Calculations with SevenNet-0+D3(BJ) in SevenNet were used to find the biaxial strain in the (001) plane giving SiO2 (C2) a volume per atom of 17.171 Å³, within 0.030 Å³. Only the settings -2.4, -1.6, -0.8 and 0 % were available for the runs.

The first run, at −0.8 %, gave 17.007 Å³.

Because stretching a crystal usually gives it more volume and the value so far was too low, the setting 0 % was tried next. It gave 17.166 Å³.

This was close enough to 17.171 Å³, and the search was closed after two runs.